Which of 8 crystals of space group Pmc2_1 has a minimum optical phonon frequency of 93.6 cm⁻¹, within 2.0 cm⁻¹? The minimum optical phonon frequency is calculated with PBE in VASP, one candidate at a time.

Values of the volume per atom from earlier calculations are given below for all candidates.

| candidate | volume per atom (Å³) |
|---|---|
| LiTeH | 23.7 |
| PdPtSi2 | 15.2 |
| PtIrSi2 | 14.9 |
| Mo2AsP | 15.6 |
| MgZnTe2 | 32.0 |
| MgZnSe2 | 25.3 |
| GaInSb2 | 33.2 |
| CaF2 | 14.7 |

Previous results for crystals of space group Pmc2_1 relate the two properties. Those with a larger volume per atom mostly have a lower minimum optical phonon frequency, and this directs the choice.

The first candidate is PdPtSi2. Its minimum optical phonon frequency comes out as 46.9 cm⁻¹.

The result falls short of the target. The next candidate should have a smaller volume per atom, and CaF2, at 14.7 Å³, is chosen. It yields 92.4 cm⁻¹.

CaF2 gives 92.4 cm⁻¹ and satisfies the requirement. In total, two runs were made.